Finding the biaxial strain in the (0001) plane at which GaIn3SbP3 (R3m) reaches the wanted density

The task was to find, by calculation with r2SCAN in the unnamed code, the biaxial strain in the (0001) plane at which GaIn3SbP3 (R3m) has a density of 4.988 g/cm³ within 0.007 g/cm³. I should say that runs are possible at -1.5, -1, -0.5 and 0 % and at nothing in between.

The first run, at 0 %, gave 4.939 g/cm³. Up to now the value is too low. It is known that stretching a crystal usually lowers its density. Following that, the search moves on to −1 %, where the result is 5.010 g/cm³. The linear estimate from the two latest runs is about −0.69 %. At −0.5 %, the nearest setting available, the result was 4.975 g/cm³. The closest result comes from −0.5 %, at 4.975 g/cm³, and it still lies outside the tolerance. The target of 4.988 g/cm³ sits between the results for −1 % and −0.5 %, two neighbouring settings, and a straight line between those results would reach it at about −0.69 %.